## Lattice parameter a of AlCuO2 (R-3m) as a function of pressure

Calculations with Quantum ESPRESSO at the LDA level are used to find the pressure at which AlCuO2 (R-3m) has a lattice parameter a of 2.786 Å ± 0.002 Å. The permitted settings are 0, 2, 4, 6 and 8 GPa. No other values can be requested.

At 0 GPa, the first calculation yields 2.822 Å. Value so far: too high. Physically, pressure usually shortens the lattice parameters. The search therefore moves to 2 GPa, with the result 2.809 Å.

The last two runs, joined by a straight line, give an estimate of 5.5 GPa. At 6 GPa, the nearest setting available, the result is 2.786 Å. This is within the tolerance, and the search ends.